**Dependence of the band gap of CdPbSe2 (R3m) on the pressure**

At which pressure does the band gap of CdPbSe2 (R3m) come to 0.60 eV, within 0.02 eV? I answered this with calculations using PBEsol in Quantum ESPRESSO. Only 0, 1, 2 and 4 GPa can be used as settings.

A first run at 0 GPa results in 1.01 eV.

First run: an extreme setting, and the value is too high. There is nothing further out in that direction, so the search moves the other way. 1 GPa gives 0.91 eV.

A straight line through the last two runs reaches the target at about 4.1 GPa. The nearest available setting is 4 GPa, which gives 0.59 eV.

This is within the tolerance of the target, so I stopped the search here.

All runs discussed above are listed in the table that follows, from first to last.

| pressure (GPa) | band gap (eV) |
|---|---|
| 0 | 1.01 |
| 1 | 0.91 |
| 4 | 0.59 |